Matching a wanted volume per atom within crystals that contain silicon

The 11 crystals that contain silicon are searched for a volume per atom of 11.0 Å³, within 0.3 Å³, by calculating one candidate at a time with PBE+U in VASP 6.6.1.

Already known for all candidates is the mean atomic mass:

<table>
<tr><th>candidate</th><th>mean atomic mass (u)</th></tr>
<tr><td>EuNi9Si4 (I4/mcm)</td><td>56.61</td></tr>
<tr><td>GdNi4Si2 (P4_2/mnm)</td><td>64.03</td></tr>
<tr><td>Gd2Fe12Si7 (P-6)</td><td>56.25</td></tr>
<tr><td>Sc3VSiO9 (P6_3)</td><td>25.56</td></tr>
<tr><td>GdPt2SiGe (P4/nmm)</td><td>129.62</td></tr>
<tr><td>Rb4NiSi2O7 (P-1)</td><td>40.62</td></tr>
<tr><td>SrCr2Si2O8 (P-3c1)</td><td>28.91</td></tr>
<tr><td>Gd2Co3Si5 (Ibam)</td><td>63.17</td></tr>
<tr><td>SiO2 (P4_2/mnm)</td><td>20.03</td></tr>
<tr><td>EuMgSi (Pnma)</td><td>68.12</td></tr>
<tr><td>GdRe4Si6 (I-42m)</td><td>97.33</td></tr>
</table>

Earlier results for crystals that contain silicon show that a higher mean atomic mass mostly goes with a larger volume per atom. This guides the choice among the candidates.

1. For EuNi9Si4, the first candidate, the volume per atom is 12.5 Å³.
2. Since the value is too high, the search moves to a lower mean atomic mass: Rb4NiSi2O7 (40.62 u), giving 19.4 Å³.
3. The result for Rb4NiSi2O7 goes the wrong way, showing that mean atomic mass is not all that counts. The search continues. To bring the value down, SiO2 with a lower mean atomic mass (20.03 u) is calculated next: 8.0 Å³.
4. A straight line through the last two points calls for a mean atomic mass of about 25.45 u. Sc3VSiO9, whose mean atomic mass is 25.56 u, comes nearest and gives 11.2 Å³.

This crystal meets the target 11.0 Å³ within the tolerance and ends the search after four runs.